The task is to find the pressure that brings the Fermi velocity of AlSb (R-3m) to 14.473 ×10⁵ m/s within 0.060 ×10⁵ m/s. To this end, calculations were performed with r2SCAN in GPAW 26.7.0. Runs are possible at 0, 2, 4 and 6 GPa and at no other settings.

The initial run was made at 0 GPa and produced 14.017 ×10⁵ m/s. The starting setting was the most extreme one available. Its value fell short of the target. Settings on the far side do not exist, so the search moved the other way. With 4 GPa, the value is 14.890 ×10⁵ m/s. A linear estimate from the last two results places the target at about 2.1 GPa. The run was made at 2 GPa, the closest setting available, and yielded 14.470 ×10⁵ m/s. This value agrees with the target of 14.473 ×10⁵ m/s within the tolerance, and the search ends here.